## Locating the pressure that yields a desired volume per atom for Ba2CaTeO6 (Fm-3m)

We determine the pressure at which Ba2CaTeO6 (Fm-3m) attains a volume per atom of 14.3 Å³ to within 0.1 Å³, using r2SCAN+SOC in the unnamed plane-wave code. The accessible settings are restricted to 0, 3, 6 and 12 GPa.

The first run, at 0 GPa, gives 14.9 Å³.

6 GPa is chosen next because the value is too high and pressure lowers the volume per atom. This run gives 14.2 Å³.

This value falls inside the tolerance, which concludes the search.

Linear interpolation places exactly 14.3 Å³ at roughly 5.14 GPa.